Searching films that contain aluminium for a chosen electron affinity

The goal is an electron affinity of 4.601 eV, with a tolerance of 0.100 eV, among 13 films that contain aluminium. We work through them one by one with HSE06 calculations in VASP 6.6.1. The structures weren't relaxed again. They had been relaxed with PBEsol before.

Each candidate's band gap is already known from earlier calculations, and the table shows them.

```
candidate         crystal structure                    film  band gap (eV)
ScAl3O6(0001)                     –  9 Å, Sc at the surface            2.7
Al2S3(10-10)                   R-3c                   5.2 Å            4.0
AlH3(11-20)                    R-3c                  11.0 Å            3.1
AlGaInSb3(11-20)               P3m1                   6.7 Å            0.6
AlGaPN(11-20)                  P3m1                   6.9 Å            2.4
AlPO4(001)                     P2_1                   4.5 Å            7.4
AlGa2In2P5(010)                Imm2                   7.9 Å            1.8
AlGaSbAs(11-20)                 R3m                   6.3 Å            0.6
AlAgSeS(010)                     Cc                   8.2 Å            2.8
Al3Sb2As(11-20)                P3m1                   6.4 Å            0.6
Al2SbP(11-20)                   R3m                   4.1 Å            2.5
ScZnAlO4(11-20)                 R3m                   8.0 Å            4.8
Al2SbAs(11-20)                  R3m                  12.6 Å            1.3
```

Earlier results for films that contain aluminium show that those with a larger band gap mostly have a smaller electron affinity. That gives us a way to choose the next candidate.

First we calculate ScAl3O6(0001). The result is 1.172 eV. Too low. We go to a smaller band gap and take AlGaInSb3(11-20), whose band gap is 0.6 eV. That gives 4.541 eV. This result falls within the tolerance, which makes this crystal the one being looked for.